# Target density for KNbO3 (cubic perovskite): search over the biaxial strain in the (110) plane

For KNbO3 (cubic perovskite), the biaxial strain in the (110) plane is to be found at which the density comes to 4.626 g/cm³, with a tolerance of 0.007 g/cm³. The runs are done with PBE in VASP 6.6.1. Runs can be performed at the following settings only: -2.25, -1.5, -0.75 and 0 %.

At 0 %, a value of 4.582 g/cm³ is found in the first run.

Because stretching a crystal usually lowers its density, a value that is too low indicates on which side the next setting should lie. The setting -0.75 % was taken and yielded 4.629 g/cm³. This result is accepted, as it falls within the tolerance of the target. The search required two runs.